### The strain along [0001] under uniaxial stress at which Al2GaInN4 (P3m1) reaches a target volume per atom

We sought the strain along [0001] under uniaxial stress at which the volume per atom of Al2GaInN4 (P3m1) reaches 12.010 Å³, within 0.010 Å³, using PET-MAD-S 1.6 calculations in UPET 0.3.1. The accessible settings are restricted to 0, +1, +2 and +3 %.

The starting point was 0 %, which gave 11.874 Å³.

So far the result is too low. It is known that stretching a crystal usually gives it more volume. The search therefore moves to +2 %. There the value is 12.011 Å³. This lies within the tolerance of the target value. No further runs are needed.